At which biaxial strain in the (100) plane does the density of TaW3Se3S5 (Cm) reach 8.404 g/cm³, within 0.030 g/cm³? Calculations with rev-vdW-DF2 in VASP should answer this. Only a fixed set of settings can be run here: -2, -1, 0, +1 and +2 %.

A first run at 0 % comes out at 8.117 g/cm³. The value so far is too low. Since stretching a crystal usually lowers its density, the next setting to try is -2 %. It gives 8.388 g/cm³. That matches 8.404 g/cm³ within the tolerance, so no more runs are needed.